The target is an effective electron mass of 1.470 mₑ, with a tolerance of 0.040 mₑ. There are 12 crystals that contain arsenic to choose from. Each effective electron mass comes from an LDA calculation in GPAW 26.7.0. The input structures had been relaxed with PBE+D3(BJ).

Each candidate has a known band gap from previous calculations. The table shows these values.

```
candidate  structure  band gap (eV)
As4Se3S3          Cm            0.7
As4P3Br3          Cm            0.3
SbAsS2I2      Pmc2_1            1.2
As2S3            P-1            1.4
SbAsS2I2      P2_1/m            0.8
SbAsSeSI2         Pm            1.1
HfAsI           P3m1            1.2
AsSI            Pnma            1.2
Si3As2O9      P6_3/m            4.6
As2SeSI2      Pmn2_1            1.0
TaAsBr8         P2/m            0.4
BiAsF10         P4/m            2.2
```

Among crystals that contain arsenic, a larger band gap usually goes with a larger effective electron mass. The search uses this to pick the next candidate.

First, BiAsF10 is calculated. It gives 1.128 mₑ. The value is too low. The next crystal, Si3As2O9, has a larger band gap of 4.6 eV. The result is 1.481 mₑ. This crystal meets the target. No further candidates were checked.